There are 12 crystals that contain antimony. We need one with a linear thermal expansion coefficient at 300 K of 14.9 ×10⁻⁶/K within 0.3 ×10⁻⁶/K. Each candidate is run separately with PET-OMAD-S in UPET. From earlier calculations, the formation energy of every candidate is known. It is listed below.

```json
[
  {"candidate": "Y4Sb3P", "structure": "Pm-3m", "formation energy (eV/atom)": -1.255},
  {"candidate": "AlIn2Sb2As", "structure": "I-4m2", "formation energy (eV/atom)": -0.121},
  {"candidate": "In4SbAs2P", "structure": "R3m", "formation energy (eV/atom)": -0.142},
  {"candidate": "Al3Sb2P", "structure": "Imm2", "formation energy (eV/atom)": -0.237},
  {"candidate": "NbSb2", "structure": "C2/m", "formation energy (eV/atom)": -0.325},
  {"candidate": "Ga4SbAs3", "structure": "I-42m", "formation energy (eV/atom)": -0.252},
  {"candidate": "YSc3Sb4", "structure": "Pm-3m", "formation energy (eV/atom)": -1.020},
  {"candidate": "In4Sb3As", "structure": "P-43m", "formation energy (eV/atom)": -0.095},
  {"candidate": "AlGa3Sb4", "structure": "R3m", "formation energy (eV/atom)": -0.122},
  {"candidate": "In3SbAsP", "structure": "Cm", "formation energy (eV/atom)": -0.141},
  {"candidate": "GaSb", "structure": "R-3m", "formation energy (eV/atom)": -0.053},
  {"candidate": "La4SbP3", "structure": "Pm-3m", "formation energy (eV/atom)": -1.257}
]
```

For crystals that contain antimony, earlier results show a trend: those with a higher formation energy mostly have a smaller linear thermal expansion coefficient at 300 K. The search uses this.

We start with In4Sb3As. Result: 6.9 ×10⁻⁶/K. Too low. Next is a crystal with a lower formation energy: Y4Sb3P, at -1.255 eV/atom. It gives 15.1 ×10⁻⁶/K. This crystal fits the target 14.9 ×10⁻⁶/K. The search ends here, after two runs.